The question is at which strain along [11-20] under uniaxial stress the band gap of WS2 (P6_3/mmc) reaches 1.58 eV, within 0.01 eV. This is answered by calculations with GFN1-xTB in tblite 0.8.0. Apart from 0, +1, +2 and +3 %, no settings are accessible to the runs.

The initial run was done at 0 % and yields 1.85 eV. The first run was made at an extreme of the available settings, and its result was too high. Only settings on one side therefore remain, so +2 % was tried next. This gave 1.68 eV.

A straight line through the last two runs reaches the target at about +3.2 %. The nearest available setting is +3 %, which gives 1.58 eV. With this, the tolerance is satisfied and the search was stopped.